### Which share of In replaced by Ga gives In2AsP (P-4m2) the wanted lattice parameter a

The target was a lattice parameter a of 3.96 Å for In2AsP (P-4m2), within 0.02 Å, reached by varying the share of In replaced by Ga. The calculations used PBE in the unnamed plane-wave code. Runs were possible only at 0, 25, 50, 75 and 100 %.

At 50 %, the first run gave 4.14 Å. Since the result was too high and the direction was not yet known, a run at 75 % was added. It returned 4.06 Å.

The direction was right, the step too small. The next run, at 100 %, gave 3.97 Å. As this lay within the tolerance, the search stopped here, having used three runs.